## The strain along [100] under uniaxial stress at which TiNbMo2 (Imm2) reaches a target uniaxial stress

This section looks at the uniaxial stress of TiNbMo2 (Imm2). We look for the strain along [100] under uniaxial stress where it equals -2.9 GPa, within 0.4 GPa. All runs use PET-OMat-S in UPET. Only the following settings are possible for the runs: -1.6, -0.8, +0.8 and +1.6 %.

We begin with a run at +0.8 %. It gives 1.6 GPa. The value so far is too high. We know that more stretching needs more tensile stress. So the next run used -0.8 %. It gave -1.8 GPa. A straight line through the last two runs reaches the target at about -1.32 %. The nearest setting we can use is -1.6 %. It gives -3.6 GPa. The settings -1.6 % and -0.8 % are neighbours. The target of -2.9 GPa lies between their results. Neither result is within the tolerance. The closest one is -1.6 %, with -3.6 GPa. A straight line between the two results reaches the target at about -1.29 %.